The goal is a shear modulus of 388.26 GPa, within 10.00 GPa, for BN (zinc blende). The setting to adjust is the share of B replaced by Al, and each run uses PBEsol in Quantum ESPRESSO. For this exercise, the available settings are limited to 0, 25, 50, 75 and 100 %.

At 25 %, the first run gives 241.53 GPa. This is too low, and a single run does not show which way to go, so a second run is made at 75 %. It gives 145.31 GPa. The direction has to be reversed, so the next run is at 0 %, which yields 388.25 GPa. With this, the result is within the tolerance and we stop after three runs.

For reference, here are the runs just described, listed in the order in which they were done.

| share replaced (%) | shear modulus (GPa) |
|---|---|
| 25 | 241.53 |
| 75 | 145.31 |
| 0 | 388.25 |